Looking for the right shear modulus among crystals that contain aluminium

Calculations with SevenNet-0+D3(BJ) in SevenNet are made one candidate at a time, to find which of 9 crystals that contain aluminium has a shear modulus of 85.46 GPa, within 2.00 GPa.

Each candidate's mean nearest-neighbour distance has been calculated before, and the values are listed below.

| candidate | mean nearest-neighbour distance (Å) |
|---|---|
| Ba2NbAlO6 (Fm-3m) | 2.15 |
| ScAlO3 (R3c) | 1.91 |
| Al3Ga4As7 (P1) | 2.45 |
| Y3ScAl4In4N12 (P3m1) | 2.21 |
| ScAlIn2O6 (C2/m) | 1.97 |
| Al2AsP (R3m) | 2.38 |
| YAlO3 (Imma) | 1.96 |
| Sc3AlO6 (R3) | 1.98 |
| Al2Ga2InP5 (Imm2) | 2.38 |

A useful pattern holds for crystals that contain aluminium in earlier results: a larger mean nearest-neighbour distance mostly comes with a lower shear modulus. The first candidate is YAlO3, and its shear modulus comes out as 89.62 GPa. Above the target, then. Next in line is Sc3AlO6, chosen for its larger mean nearest-neighbour distance of 1.98 Å, and it gives 85.56 GPa. This is the crystal the search was looking for, found after two runs.